Screening crystals of space group I4_1/amd for a target formation energy

The target is a formation energy of -2.2773 eV/atom, within 0.1000 eV/atom, among 11 crystals of space group I4_1/amd. The formation energy is obtained for one candidate at a time from PBEsol calculations in Quantum ESPRESSO. Earlier calculations provide the mean nearest-neighbour distance for each candidate, as given in the following table.

| candidate | mean nearest-neighbour distance (Å) |
|---|---|
| Al2Cu | 2.5725 |
| W2N | 2.0978 |
| MoO2 | 1.9965 |
| WMoSi4 | 2.5854 |
| YTaO4 | 1.9180 |
| MgZnO2 | 2.1016 |
| ZrHfN2 | 2.2373 |
| ScNO4 | 1.4985 |
| HfSiO4 | 1.7109 |
| TaBiO4 | 1.9316 |
| MgCr2O4 | 1.9656 |

Earlier results for crystals of space group I4_1/amd show that those with a larger mean nearest-neighbour distance mostly have a higher formation energy. This guides the choice of candidates.

The first candidate is HfSiO4, whose formation energy comes out as -3.3116 eV/atom. Since the value is too low, a candidate with a larger mean nearest-neighbour distance follows, namely MoO2 with 1.9965 Å. The calculation gives -1.7089 eV/atom. A straight line through the last two results puts the target at a mean nearest-neighbour distance of about 1.8952 Å. Of the remaining candidates, YTaO4 comes nearest (1.9180 Å), and it gives -3.2060 eV/atom. A straight line through the last two results puts the target at a mean nearest-neighbour distance of about 1.9667 Å. MgCr2O4 comes nearest among those left, at 1.9656 Å. It gives -2.2622 eV/atom. The search is complete, since this crystal meets the target, -2.2773 eV/atom.